The search concerns WMoO6 (single layer) and asks which biaxial strain in its plane brings its mean nearest-neighbour distance to 1.8189 Å, within 0.0020 Å. The answer is obtained from PBE calculations in GPAW. Calculations are available only at -2.4, -1.2, 0, +1.2 and +2.4 %.

Starting at -1.2 %, the calculation gives 1.7954 Å. The value obtained so far is too low. Since stretching a crystal usually moves its atoms apart, the next setting is +1.2 %, which gives 1.8107 Å. A straight line through the last two runs reaches the target at about +2.5 %. The nearest available setting lies at +2.4 %, where the result is 1.8193 Å. With this result inside the tolerance, the search is complete after three runs.